### Screening crystals of the WC type that contain silver for a target basal-plane product of resistivity and mean free path

We search 8 crystals of the WC type that contain silver for a basal-plane product of resistivity and mean free path of 8.5 ×10⁻¹⁶ Ω m², within 0.1 ×10⁻¹⁶ Ω m². One candidate is calculated at a time, with PBEsol in the unnamed code.

Below is the volume per atom for each candidate. These values come from earlier calculations.

| candidate | volume per atom (Å³) |
|---|---|
| LiAg | 15.8 |
| AgPd | 15.5 |
| InAg | 19.9 |
| AgSb | 22.1 |
| AgPt | 15.7 |
| CuAg | 14.2 |
| GaAg | 16.5 |
| AgIr | 15.2 |

Among crystals of the WC type that contain silver, a larger volume per atom mostly goes with a larger basal-plane product of resistivity and mean free path. Earlier results show this, and the search uses it. We start with AgPt. It gives 7.3 ×10⁻¹⁶ Ω m². The result is below the target. Next is GaAg, whose volume per atom is larger, at 16.5 Å³. It gives 10.5 ×10⁻¹⁶ Ω m². A straight line through the last two results points to a volume per atom of about 16.0 Å³. So LiAg, with 15.8 Å³, is next. This gives 8.5 ×10⁻¹⁶ Ω m². The search is complete. This is the crystal it was looking for.